A survey of crystals of space group Fm-3m that contain oxygen for a chosen effective hole mass

The question here is which of 11 crystals of space group Fm-3m that contain oxygen has an effective hole mass of 0.72 mₑ, within 0.02 mₑ, with the effective hole mass calculated for one candidate at a time at the PBE level in CP2K. Structural relaxation preceded the calculations and was performed with PBEsol.

The band gap of each candidate is known from earlier calculations and is listed in the following table.

| candidate | band gap (eV) |
|---|---|
| LaYAl2O6 | 3.066 |
| Ba2ZrHfO6 | 3.342 |
| LaScAl2O6 | 1.756 |
| BaTi2PbO6 | 1.774 |
| Ca6TiO8 | 3.504 |
| LaYSc2O6 | 2.486 |
| Ca6SnO8 | 3.254 |
| LaYGa2O6 | 2.948 |
| Sr2HfSnO6 | 4.104 |
| LaLuAl2O6 | 3.220 |
| Sr2HfPbO6 | 2.799 |

The choice of candidates was guided by earlier results for crystals of space group Fm-3m that contain oxygen, in which a larger band gap is mostly accompanied by a larger effective hole mass.

Calculated first, BaTi2PbO6 has an effective hole mass of 0.85 mₑ.

Because the last value is too high, LaScAl2O6 is chosen next for its smaller band gap of 1.756 eV, yielding 0.70 mₑ.

This value matches the target of 0.72 mₑ within the tolerance, so this crystal is the one sought.